**Finding the biaxial strain in the (0001) plane that gives AlBPN (P-6m2) the right minimum direct gap**

The aim here is to find the biaxial strain in the (0001) plane at which the minimum direct gap of AlBPN (P-6m2) reaches 0.75 eV, within 0.01 eV. Calculations with LAK in VASP 6.6.1 provide the answer. The structures themselves were not optimized in this step but had already been relaxed with PBE+D3(BJ). Runs are available at -2, -1, 0, +1 and +2 % and at no other settings.

To begin with, a run at 0 % gives 0.71 eV. This result is below the target, and one run alone cannot show which way the setting should move, so the next run is made at +2 %, giving 0.75 eV. This is within the tolerance of the target value, so no further runs are needed.